This section reports on a search among 14 crystals of two elements for one with a density of 4.40 g/cm³, with a tolerance of 0.30 g/cm³. Each candidate is calculated in turn with optB86b-vdW in VASP 6.6.1.

The mean atomic mass of each candidate is already known and is listed in the following table.

| candidate | mean atomic mass (u) |
|---|---|
| PbO (P4/nmm) | 111.6 |
| HfC (rock salt) | 95.3 |
| ZnTe (wurtzite) | 96.5 |
| TiO2 (rutile) | 26.6 |
| TiO2 (P6_222) | 26.6 |
| SiSn (Pmma) | 73.4 |
| HfO2 (rutile) | 70.2 |
| SnC (wurtzite) | 65.4 |
| HgS (wurtzite) | 116.3 |
| Ta2W3 (R-3m) | 182.7 |
| TlS (I4/mcm) | 118.2 |
| FeNi3 (Cu3Au type) | 58.0 |
| AlIn3 (P4/mmm) | 92.9 |
| GeSn (zinc blende) | 95.7 |

Among crystals of two elements, earlier results indicate that a higher mean atomic mass mostly goes with a higher density. The selection of candidates is guided accordingly.

1. The search started from ZnTe, for which the calculated density is 5.57 g/cm³.
2. The result lies above the target. Accordingly, AlIn3 was selected, whose mean atomic mass of 92.9 u is lower. Its calculation yielded 6.34 g/cm³.
3. The outcome for AlIn3 departs from the rule of thumb, as it moved away from the target. This shows that mean atomic mass alone does not decide the matter. The search goes on. As the value is too high, the search moved to a lower mean atomic mass, taking SiSn (73.4 u). The outcome was 4.49 g/cm³.

This identifies the crystal sought, and no further candidates need to be examined.